Task: find the thickness of a film with (11-20) faces at which the surface energy of Al2InN3 (P3m1) reaches 1.756 J/m², within 0.004 J/m². Calculations with r2SCAN in the unnamed code. Runs are available only at 4.9, 6.5, 8.1 and 9.8 Å.

Start at 9.8 Å. Result: 1.714 J/m².

Result of the first run is below the target. That run already sat at the limit of the range, so the search can only move one way. 8.1 Å gives 1.754 J/m².

The result is close enough to 1.756 J/m². Search ends.